### Matching a wanted longitudinal speed of sound within crystals of space group P3m1

Target: a longitudinal speed of sound of 3.459 km/s, with a tolerance of 0.200 km/s, from a pool of 11 crystals of space group P3m1. We calculate candidates one by one with r2SCAN in GPAW. We already have the mean atomic mass of each candidate, shown below.

```
candidate   mean atomic mass (u)
Si5Ge                         36
Al3Ga3As5P                    58
Ga3InSb3As                    96
Si3Ge                         39
In3SbP2                       88
AlGa2SbP2                     58
MgCdHgSe3                     96
Ga2BP3                        41
Hg3TeSeS                     140
Cd2HgTe2S                    119
SiSn                          73
```

Earlier results for crystals of space group P3m1 show that those with a higher mean atomic mass mostly have a lower longitudinal speed of sound. We use this to choose the next candidate. The first calculation, for Cd2HgTe2S, gives a longitudinal speed of sound of 3.213 km/s. Since that is too low, we choose MgCdHgSe3, with a lower mean atomic mass of 96 u, and obtain 3.541 km/s. So this crystal is the one we were looking for.